## How the mean nearest-neighbour distance of NaCrP2S7 (C2) depends on biaxial strain in the (001) plane

For NaCrP2S7 (C2), I searched for the biaxial strain in the (001) plane that gives a mean nearest-neighbour distance of 2.175 Å, within 0.001 Å. The runs used PET-OMat-S in UPET. Any run would have to use one of -1.2, 0, +1.2 and +2.4 %.

Starting at 0 %, I got 2.167 Å.

The current value is too low. The relevant fact here is that stretching a crystal usually moves its atoms apart. Following it, the next setting is +1.2 %. That run gives 2.171 Å.

Drawing a straight line through the last two points puts the target near +2.4 %. The nearest setting I can use is +2.4 %. It gives 2.175 Å.

This is close enough to 2.175 Å. The search ends after three runs.